# Ionisation energy across films that contain tellurium: locating a match

The search covers 12 films that contain tellurium. Goal: an ionisation energy of 5.17 eV, within 0.04 eV. Each candidate is run separately with WC in GPAW. All crystals were relaxed with r2SCAN first.

For each candidate, earlier calculations have already given the band gap:

| candidate | crystal structure | film | band gap (eV) |
|---|---|---|---|
| MgHg2Te3(100) | I-4m2 | 9.2 Å | 1.02 |
| Sn3Te2Se(11-20) | P-3m1 | 8.7 Å | 0.68 |
| GeSnTeSe(11-20) | R3m | 8.4 Å | 0.74 |
| Cd3TeSeS(100) | Imm2 | 8.7 Å | 1.14 |
| Cd2TeSe(100) | P4/nmm | 4.2 Å | 0.74 |
| TiRuTe(110) | half-Heusler | 8.6 Å | 0.26 |
| Pb4Te3S(100) | C2/m | 21.8 Å | 0.71 |
| Zn4TeSe2S(100) | I-42m | 8.5 Å | 0.60 |
| CdSiTeC(11-20) | R3m | 7.8 Å | 0.71 |
| Ca2TeSe(11-20) | R3m | 4.7 Å | 2.62 |
| MgHgTeSe(11-20) | R3m | 8.9 Å | 1.47 |
| HgZnTe2(11-20) | R3m | 8.9 Å | 1.13 |

For films that contain tellurium, a larger band gap has mostly come with a higher ionisation energy in earlier results, and the choice uses this. First up: GeSnTeSe(11-20). Result: 4.80 eV. The last result is below the target, so the search moves to a larger band gap. Cd3TeSeS(100), with 1.14 eV, gives 5.44 eV. Joining the last two results by a straight line points to a band gap of roughly 0.97 eV. MgHg2Te3(100) lies nearest with 1.02 eV and yields 5.19 eV. That matches 5.17 eV within the tolerance, so this is the crystal.